Which of 11 crystals that contain aluminium has a band gap of 1.71 eV, within 0.10 eV? The band gap is calculated with G0W0@PBE in ABINIT 10.8.3, one candidate at a time. All crystal structures are those relaxed with PBE before the present runs.

Each candidate with its known mean atomic mass:

| candidate | mean atomic mass (u) |
|---|---|
| GaAlN2 (P-4m2) | 31.2 |
| GaAlP2 (P-4m2) | 39.7 |
| AlBPN (P3m1) | 20.7 |
| ScAlInN3 (P3m1) | 38.1 |
| AlN (P6_3/mmc) | 20.5 |
| YAlN2 (P4/mmm) | 36.0 |
| YAlGaN3 (P3m1) | 37.9 |
| Al2InP3 (P3m1) | 43.6 |
| AlPO4 (I-4) | 20.3 |
| AlIn2P3 (P3m1) | 58.3 |
| ScAlGaN3 (P3m1) | 30.6 |

Within crystals that contain aluminium, earlier data link a higher mean atomic mass with a smaller band gap in most cases. This guides the choice, and the rule is not applied beyond crystals that contain aluminium.

The first candidate is AlPO4, with a band gap of 8.73 eV.

This is too high, so a crystal with a higher mean atomic mass is next: AlIn2P3, with 58.3 u. It gives 1.69 eV.

The value lies within the tolerance, so this crystal is the answer to the search.